### Selecting crystals of space group P-42_1m by band gap

Target: a band gap of 1.38 eV (within 0.10 eV) among 9 crystals of space group P-42_1m. Candidates are calculated one at a time with LDA using SIESTA. The geometries were relaxed with PBE prior to these calculations.

The mean atomic mass is already known for each candidate:

```
candidate,mean atomic mass (u)
TiSiO4,23
ZrSiO4,31
SiGeO4,27
TiRuO4,35
PtIrO4,75
WO3,58
Li3PSe2S2,34
SnSiO4,35
MgNb2O6,34
```

Among crystals of space group P-42_1m, a higher mean atomic mass has mostly gone with a smaller band gap in earlier results. The choice of the next candidate relies on this, within crystals of space group P-42_1m only.

Starting with WO3, the calculated band gap is 0.94 eV.

The result falls short of the target. Next is TiRuO4, whose mean atomic mass is lower at 35 u, and it gives 0.00 eV.

TiRuO4 goes against the expected trend and lands further from the target. The mean atomic mass alone does not decide, and the search goes on. The next candidate, TiSiO4, has a lower mean atomic mass of 23 u and gives 1.40 eV.

This crystal is the one that was looked for. No further candidates are checked.